Selecting among crystals of space group R3 by band gap

The question is which of 12 crystals of space group R3 has a band gap of 0.65 eV, within 0.09 eV. The band gap is calculated with vdW-DF-cx in SIESTA, for one candidate at a time.

The following table collects known values. It lists the volume per atom of each candidate, as found in earlier calculations.

```
candidate	volume per atom (Å³)
In6AsP5	26.64
Li2BiSbO6	12.26
LaSc2AlO6	11.49
TiIn3O6	12.57
ScGa2InO6	11.16
Li2TaSbO6	10.71
Ag3SI	22.98
Al6AsP5	21.37
AlGaIn2O6	10.85
Sc2I3Br3	32.12
Ga6AsP5	21.28
KLiNb2O6	12.32
```

The choice is guided by earlier results. For crystals of space group R3, those with a larger volume per atom mostly show a smaller band gap. The first calculation is for Li2TaSbO6. Its band gap is 2.63 eV. Since this is too high, Ag3SI is chosen next. Its volume per atom, 22.98 Å³, is larger. It gives 0.65 eV. That matches the target. No further crystal needs to be checked.